### Searching crystals of the CsCl type for a chosen volume per atom

There are 17 crystals of the CsCl type to choose from. We want one whose volume per atom is 7.93 Å³, to within 0.40 Å³. The volume per atom is calculated for each candidate in turn, with SevenNet 0.13.0 at the SevenNet-0 level.

We list the mean atomic mass of each candidate, which is already known.

```
candidate	mean atomic mass (u)
NiB	34.8
MnZn	60.2
CoPd	82.7
NiSn	88.7
CoW	121.4
AlRh	64.9
YSi	58.5
LiCu	35.2
MgPd	65.4
TaW	182.4
ZrNi	75.0
NiGe	65.7
NbRu	97.0
NiSi	43.4
FeCo	57.4
MnNi	56.8
RbF	52.2
```

Among crystals of the CsCl type, a higher mean atomic mass mostly goes with a larger volume per atom. This comes from earlier results. It helps us pick the next candidate.

We start with NbRu. The result is 16.18 Å³. Too high. We move to a lower mean atomic mass and try NiB (34.8 u). The result is 7.91 Å³. This crystal meets the target of 7.93 Å³ within the tolerance. We stop here, after two runs.